# Finding the biaxial strain in the (0001) plane that gives VFeO3 (R3c) a target density of states near the Fermi level

The question here is at which biaxial strain in the (0001) plane the density of states near the Fermi level of VFeO3 (R3c) reaches 0.901 states/eV per atom, within 0.005 states/eV per atom, and we answer it with r2SCAN calculations in VASP. The settings open to us are -3, -1.5, 0, +1.5 and +3 %, and no runs are possible in between.

A first run at −3 % comes out at 0.807 states/eV per atom.

The first run used the setting at the very end of the range, and its result came out too low. That leaves only the settings on one side of it, so the next run used −1.5 %, which gave 0.852 states/eV per atom.

From a straight line through the previous two points, the target should lie at roughly +0.1 %. Running at the nearest setting, 0 %, gives 0.886 states/eV per atom.

The last step went the right way but not far enough, so the next run goes further, to +3 %. It gives 0.922 states/eV per atom.

Fitting a straight line through the two most recent results gives about +1.2 %, and the nearest setting, +1.5 %, yields 0.910 states/eV per atom.

No available setting gives a result within the tolerance. The target, 0.901 states/eV per atom, falls between what 0 % and +1.5 % produce, and these two are neighbours in the range. Of them, +1.5 % comes closest at 0.910 states/eV per atom. Interpolating linearly between the two results puts the target at roughly +0.9 %.